The question: at which biaxial strain in the (10-10) plane does the mean nearest-neighbour distance of AlAs (wurtzite) reach 2.4633 Å, within 0.0008 Å? We answer it with PBEsol calculations in VASP. Only 0, +1.2, +2.4 and +3.6 % can be used as settings.

The first run is at 0 %. It gives 2.4574 Å. We try +2.4 % next, because the value is too low and stretching a crystal usually moves its atoms apart. The run gives 2.4657 Å. A straight line through the last two runs reaches the target at about +1.7 %. The nearest available setting is +1.2 %. It gives 2.4616 Å. Result: no setting works. +1.2 % and +2.4 % sit next to each other and bracket 2.4633 Å. Neither is close enough. The nearest is +1.2 % at 2.4616 Å. Interpolating linearly between them gives about +1.7 %.